For SnF2 (P4_12_12), the aim is a mean nearest-neighbour distance of 2.1155 Å, within 0.0005 Å, by adjusting the biaxial strain in the (110) plane. Each run is calculated with PBE in GPAW. Runs could be performed at -1, 0, +1 and +2 % and at no other settings.

The first run, at 0 %, gives 2.1121 Å.

The value is too low, but one run cannot show the direction. A second run at +2 % gives 2.1059 Å.

Drawn through the last two runs, a straight line meets the target at about -1.1 %. The next run is at -1 %, the nearest setting, and gives 2.1152 Å.

This lies within the tolerance, and the search ends after three runs.

The table below summarizes every run, arranged in the sequence in which it was performed.

```
strain (%)	mean nearest-neighbour distance (Å)
0	2.1121
2	2.1059
-1	2.1152
```